This section asks which strain along [1-100] under uniaxial stress gives ZrTi2CN2 (P3m1) a volume per atom of 10.30 Å³, within 0.01 Å³, and answers it with PBEsol calculations in VASP 6.6.1. Calculations can be done at -2, -1, 0, +1 and +2 % and at no other setting.

Starting at 0 %, the result is 10.41 Å³.
It is known that stretching a crystal usually gives it more volume. With the current value too high, the search continues at −1 %, which yields 10.35 Å³.
A straight line through the two latest results crosses the target near −1.8 %. The closest available setting is −2 %, and it yields 10.30 Å³.
With this value the target of 10.30 Å³ is met, and no further run is needed.